The task is to find, among 8 crystals of space group Cmme that contain oxygen, one whose maximum zone-centre phonon frequency without LO shift is 647.71 cm⁻¹ to within 4.00 cm⁻¹. Each candidate is calculated separately with PBEsol in VASP 6.6.1.

From earlier calculations we know the mean nearest-neighbour distance of each candidate. These values are collected below.

| candidate | mean nearest-neighbour distance (Å) |
|---|---|
| NaAuO | 2.0610 |
| CuAuO | 1.9020 |
| TlCuO | 2.0476 |
| AgAuO | 2.0345 |
| TlAuO | 2.1623 |
| CuHgO | 1.9984 |
| LiAuO | 1.8921 |
| CuAgO | 1.9072 |

The choice is guided by earlier results for crystals of space group Cmme that contain oxygen, in which a larger mean nearest-neighbour distance mostly comes with a lower maximum zone-centre phonon frequency without LO shift. The search starts with CuAuO, which gives 672.74 cm⁻¹. The result is above the target. We therefore turn to a crystal with a larger mean nearest-neighbour distance, namely CuAgO (1.9072 Å), and obtain 676.60 cm⁻¹. Contrary to expectation, the result for CuAgO lies further from the target. The mean nearest-neighbour distance is only a rough guide, and we continue. To bring the value down, we pick a crystal whose mean nearest-neighbour distance is larger: CuHgO, at 1.9984 Å. The result is 649.38 cm⁻¹. The search is therefore complete after three runs, and this crystal is the answer.